At which strain along [0001] under uniaxial stress does the band gap of WMoSeS3 (P3m1) reach 0.46 eV, within 0.01 eV? We answer this with calculations using PBE+D3(BJ) in VASP 6.6.1. The available settings are -3.6, -2.4, -1.2 and 0 %, and runs can only be done at these values.

For a start, we try 0 %, which gives 0.68 eV. Here is what we know so far: the first run used the end of the range, and its value is too high. The remaining settings all lie on one side of it. Trying -2.4 % next, we get 0.54 eV. Following a straight line through the last two runs, the target should be at about -3.8 %. So we try -3.6 %, the nearest available setting, and get 0.46 eV. That is close enough to the target of 0.46 eV, so the search stops here after three runs.